### Screening crystals that contain antimony by effective electron mass

Which of 9 crystals that contain antimony has an effective electron mass of 0.340 mₑ, within 0.008 mₑ? I calculate the effective electron mass with mBJ in VASP, one candidate at a time. All structures come from an earlier relaxation with PBEsol. The following table lists the minimum direct gap for every candidate, as known from earlier calculations.

| candidate | minimum direct gap (eV) |
|---|---|
| Al5Sb3As2 (I-4m2) | 1.447 |
| Al5GaSb4P2 (Cm) | 1.102 |
| Al4SbAs3 (R3m) | 1.448 |
| Al3SbAsP (P3m1) | 1.337 |
| NaSbS2 (R-3m) | 1.837 |
| AlGaInSb3 (P3m1) | 0.511 |
| CaSb2O6 (P-31m) | 4.813 |
| NaSbTeSe (P3m1) | 0.593 |
| Al2GaSb3 (Imm2) | 1.628 |

Within crystals that contain antimony, the earlier data show that a larger minimum direct gap usually means a larger effective electron mass. This guides which crystal I look at next.

1. For NaSbTeSe, the first crystal I calculate, the result is 0.173 mₑ.
2. To bring the value up, I go to a crystal with a larger minimum direct gap: NaSbS2 (1.837 eV). It gives 0.338 mₑ.

So this is the crystal the search was after, and I stop here.